## Locating a crystal with a set density among crystals that contain gold

Objective: a density of 4.8 g/cm³ ± 0.2 g/cm³ among 10 crystals that contain gold. Method: PBEsol in VASP, one candidate per run. For guidance, the mean atomic mass of each candidate is known and tabulated here.

```
candidate      structure  mean atomic mass (u)
Mg6AgAu           I4/mmm                    56
Al2CuAuTe4           I-4                   103
Hf2Ga3Au3           Amm2                   145
SrAu4P2             R-3m                   134
Ag2AuSb3            Fmm2                   130
LaCoAuGe2          I-4m2                   108
NdAu2Si2          I4/mmm                   119
Ag4AuPdSn2            Pm                   122
ScAuSn      half-Heusler                   120
YAuSeO               R3m                    95
```

Among crystals that contain gold, a higher mean atomic mass has mostly gone with a higher density in earlier results, and the search uses this to choose the next candidate. Starting with Ag4AuPdSn2, the calculated density is 11.4 g/cm³. Above target. The next candidate, Mg6AgAu, has a lower mean atomic mass of 56 u and returns 4.9 g/cm³. This is the crystal that was looked for, and the search ends.